This memo tracks a search on NaNbO3 (P4mm). The shear strain between [001] and [110] is varied until the band gap is 1.80 eV within 0.01 eV. All runs use PBEsol in SIESTA. The calculations cover 0, +1.8, +3.6 and +5.4 %. No other settings are available.

At 0 %, the first calculation gives 1.55 eV. The first run used a setting at the end of the range. Its result was too low. Only settings on one side remain. The next run uses +1.8 %. It gives 1.71 eV. A linear estimate puts the target near +2.8 %. The run at +3.6 %, the nearest available, gives 1.76 eV. A straight line through the last two runs reaches the target at about +5.0 %. The nearest available setting is +5.4 %. It gives 1.80 eV. Result accepted: +5.4 %, with 1.80 eV. Total: four runs.